This section searches 13 films with (11-20) faces that contain sulfur for an ionisation energy of 5.988 eV, with a tolerance of 0.070 eV. The calculations use HSE06@PBE in GPAW 26.7.0 and proceed candidate by candidate. A separate relaxation with PBEsol supplied the crystal structures. The table below lists the band gap of each candidate, as known from earlier calculations.

```
candidate             crystal structure                    film  band gap (eV)
Zn2TeS(11-20)                      P3m1                   8.1 Å          2.855
Mg2ZnS3(11-20)                    P-3m1                   7.3 Å          2.663
CdZnS2(11-20)                       R3m                   5.9 Å          3.075
ZnHgS2(11-20)                      P3m1                   3.9 Å          3.241
Pb2SeS(11-20)                      P3m1                   5.0 Å          2.338
MgCdTeS(11-20)                        –  8 Å, Te at the surface          2.095
Zn2Cd2Te3S(11-20)                     –   9 Å, S at the surface          2.152
Zn5Si5Se2C5S3(11-20)                  –  8 Å, Se at the surface          1.697
Pb2TeS(11-20)                      P3m1                   4.3 Å          1.630
GaInS3(11-20)                       R3c                   9.5 Å          1.917
InTlS2(11-20)                      R-3m                   5.8 Å          1.603
Mg3TeSeS(11-20)                    P3m1                   4.2 Å          3.774
Al2CS(11-20)                       P3m1                   8.6 Å          2.204
```

Earlier work on films with (11-20) faces that contain sulfur shows a common tendency. Those with the larger band gap mostly also have the higher ionisation energy. The next candidate is chosen with this in mind.

1. The search starts with Zn2Cd2Te3S(11-20). The result is 5.878 eV.
2. Too low a result points to a crystal with a larger band gap. The choice is Al2CS(11-20), with 2.204 eV. It yields 5.224 eV.
3. The result for Al2CS(11-20) moved away from the target, against the rule of thumb. The band gap is evidently not all that counts. The search continues. The next candidate, Zn2TeS(11-20), has a larger band gap of 2.855 eV, since the last result was too low. It gives 5.983 eV.

The tolerance is satisfied. The search ends with this crystal.